## TiSi (Pnma): adjusting the shear strain between [100] and [010] to reach a set mean nearest-neighbour distance

Using the chgnet package and CHGNet 0.3.0, we search for the shear strain between [100] and [010] at which TiSi (Pnma) reaches a mean nearest-neighbour distance of 2.4580 Å within 0.0007 Å. Calculations are available only at the following settings: 0, +1.12, +2.25 and +3.38 %.

The first run, at 0 %, gives 2.4709 Å. Our first choice was an extreme setting, and it produced a value that is too high. Only one side of the range is left to search. Running +2.25 % gives 2.4654 Å. The direction was right, the distance too short. Going on to +3.38 % yields 2.4576 Å. That value lies close enough to the target of 2.4580 Å, and the search stops after three runs.

For reference, all runs from this exercise are collected here in the order they were carried out.

```
strain (%)  mean nearest-neighbour distance (Å)
0                                        2.4709
2.25                                     2.4654
3.38                                     2.4576
```